### Searching crystals that contain yttrium for a wanted elastic constant C13

The question: which of 12 crystals that contain yttrium has an elastic constant C13 of 125 GPa, within 2 GPa? The elastic constant C13 is calculated with r2SCAN in the unnamed plane-wave code, one candidate at a time.

The formation energy of every candidate is known from earlier calculations. Here they are.

```
candidate           formation energy (eV/atom)
YSc2N3 (P-3m1)                           −2.07
YGaO3 (R32)                              −2.82
YInO3 (R32)                              −2.80
YGaO3 (P6_3cm)                           −3.00
LaY4N5 (R-3m)                            −1.86
Lu5Y2GaN8 (P4/mmm)                       −1.74
Y3AlN4 (R-3m)                            −1.66
Y3Sc2InAs6 (P3m1)                        −1.43
Y3AlO6 (R3)                              −3.62
YTlO3 (R32)                              −2.27
Y2Sc5AlN8 (P4/mmm)                       −1.91
Y2ScGaN4 (R-3m)                          −1.49
```

Among crystals that contain yttrium, a higher formation energy mostly goes with a lower elastic constant C13. Earlier results show this. It guides which candidate to try next.

1. The first candidate is YGaO3 (P6_3cm). Its elastic constant C13 comes out as 144 GPa.
2. Too high. The next choice is YTlO3, whose formation energy is higher, at −2.27 eV/atom. Its result is 102 GPa.
3. The linear estimate from the last two results is a formation energy of about −2.67 eV/atom. Among the remaining candidates, YInO3 is nearest, with −2.80 eV/atom. The result is 113 GPa.
4. The result is too low. YGaO3 (R32) has a lower formation energy, namely −2.82 eV/atom. It comes out at 125 GPa.

The target was 125 GPa. This crystal meets it, so the search stops here.